Sought here is the pressure at which BeTe (zinc blende) attains a density of 6.58 g/cm³, within 0.07 g/cm³, as calculated with PBE in the unnamed code. Only the following settings are available for the runs: -2, -1, 0, 0.9, 2.1, 4.5, 9, 15, 22.5 and 30 GPa.

The search begins at 22.5 GPa, which gives 6.38 g/cm³.

So far the value is too low. Since pressure raises the density, the next setting lies on the side that corrects this, and 30 GPa gives 6.71 g/cm³. Although 6.58 g/cm³ lies between the results for 22.5 GPa and 30 GPa, two neighbouring settings, neither is within the tolerance, and the search stops without a match. The nearer is 30 GPa, giving 6.71 g/cm³. Linear interpolation between them reaches the target at about 27.05 GPa.